We look for the biaxial strain in the (001) plane at which BaFeO3 (cubic perovskite) has a mean nearest-neighbour distance of 2.1076 Å. A deviation of up to 0.0004 Å is accepted. Each run is a PBEsol calculation with Quantum ESPRESSO. The list of possible settings is fixed: -1, -0.5, 0, +0.5 and +1 %. Runs at other settings are not possible.

The first run, at 0 %, gives 2.1065 Å. The search stands at a value that is too low. It is known that stretching a crystal usually moves its atoms apart. Following that, the next setting is +1 %. It gives 2.1086 Å. A linear estimate from the last two points puts the target near +0.52 %. We run +0.5 %, the closest setting. It gives 2.1074 Å. This value is close enough to the target of 2.1076 Å. The search took three runs.